We look for the share of Te replaced by Se that gives Te (P3_121) a lattice parameter a of 7.4635 Å, within 0.0200 Å. Each run is a PBE+D3(BJ) calculation in the unnamed plane-wave code. Only the settings 0, 16.7, 50, 83.3 and 100 % can be used for the runs.

The first run is at 50 %. It gives 7.2431 Å.
The result is below the target. To find the direction, we run at 0 %. This gives 7.4686 Å.
This lies within the tolerance. The search took two runs.
An interpolation between the runs puts exactly 7.4635 Å at about 1.1 %.